Debye temperature of LiF (rock salt) as a function of pressure

This section searches for the pressure that gives LiF (rock salt) a Debye temperature of 909.38 K, with a tolerance of 8.00 K. All runs use PBEsol, as implemented in VASP. Calculations are available only at 0, 5, 10, 15 and 20 GPa.

At 5 GPa, the first run yields 799.62 K. This is too low, and one run does not show in which direction to go, so a second run is made at 0 GPa. It gives 735.64 K.

A straight line through the two latest runs meets the target at roughly 13.6 GPa. The next run is therefore at 15 GPa, the nearest available setting, giving 891.46 K. The value moved toward the target without reaching it. A run further on, at 20 GPa, gives 929.62 K. None of the available settings gives a result within the tolerance. The target 909.38 K lies between the results of the neighbours 15 GPa and 20 GPa. The closer one is 15 GPa, at 891.46 K. A linear estimate places the target at about 17.3 GPa.